Sought is the one among 15 crystals that contain nickel whose density equals 8.56 g/cm³ within 0.20 g/cm³. Each candidate is calculated in turn with MACE-MPA-0 using MACE.

Already available for all candidates is the mean atomic mass, listed here.

| candidate | structure | mean atomic mass (u) |
|---|---|---|
| Ni4PtSi3 | R3 | 64.26 |
| La2Al8Ni | P4/mmm | 50.22 |
| NiPtRu2 | Cm | 113.98 |
| CoNi3Si3Ge | Imm2 | 48.99 |
| Ni3Cu4 | I4/mmm | 61.47 |
| Ni3Ag3Sn2 | Pm | 92.14 |
| Ni6Pt | C2/m | 78.18 |
| YNi4Cu | Cmmm | 64.54 |
| Ti2Ni | antifluorite | 51.48 |
| In4Ni7Au | P-6m2 | 88.93 |
| NiBiO3 | P4mm | 63.13 |
| TiNi4SiO8 | F-43m | 31.34 |
| NiPdGe2 | P2_1/m | 77.59 |
| NiMoP | P-62m | 61.87 |
| HoNiSb | half-Heusler | 115.13 |

Earlier results for crystals that contain nickel show that those with a higher mean atomic mass mostly also have a higher density. This guides the choice of candidates. Starting with Ni4PtSi3, the calculation gives 8.82 g/cm³. For NiMoP, chosen for its lower mean atomic mass of 61.87 u after a result that was too high, the calculation gives 7.96 g/cm³. This is too low, so a crystal with a higher mean atomic mass comes next: NiBiO3, whose mean atomic mass is 63.13 u. It gives 8.63 g/cm³. With this crystal found, the search is complete after three runs.